## Which of the crystals of space group P1 has the wanted minimum direct gap

This page tracks a search among 10 crystals of space group P1. The goal is a minimum direct gap of 1.495 eV, give or take 0.090 eV. Candidates are calculated one by one with mBJ in VASP. All calculations start from structures relaxed with PBE. The table below gives the known mean atomic mass of each candidate.

```
candidate     mean atomic mass (u)
Si2GeSn3S12                  48.31
Zr3HfO8                      48.35
Mg4Hf2SiSnN8                 44.57
Mg4Zr2SiSnN8                 33.66
Si2GeSn3Se12                 79.59
Al3In5O12                    42.35
SiGe3Sn4N8                   52.05
Zn4SiGe3N8                   38.72
Si2GeSn3O12                  37.61
Mg4SiGe3N8                   28.45
```

In earlier results for crystals of space group P1, candidates whose mean atomic mass is higher mostly have a minimum direct gap that is smaller. We rely on this when choosing. The first candidate is Si2GeSn3O12. Its minimum direct gap comes out as 4.468 eV. Above target. The next choice is Si2GeSn3Se12, with a higher mean atomic mass of 79.59 u. Its result is 1.496 eV. This is the crystal the search was after. It took two runs to find it.